At which biaxial strain in the (110) plane does the mean nearest-neighbour distance of WSi2 (I4/mmm) reach 2.5902 Å, to within 0.0020 Å? Calculations with MS0 in VASP answer this. Runs are possible only at -0.5, 0, +0.5 and +1 %.

The search begins at -0.5 %, which gives 2.5843 Å. 0 % is tried next because the value so far is too low and stretching a crystal usually moves its atoms apart. The result is 2.5953 Å. The search ends without a match. -0.5 % and 0 % are neighbours among the available settings, and their results bracket 2.5902 Å, yet both fall outside the tolerance. The closer one is 0 %, with 2.5953 Å. Linear interpolation puts the target at about -0.23 %.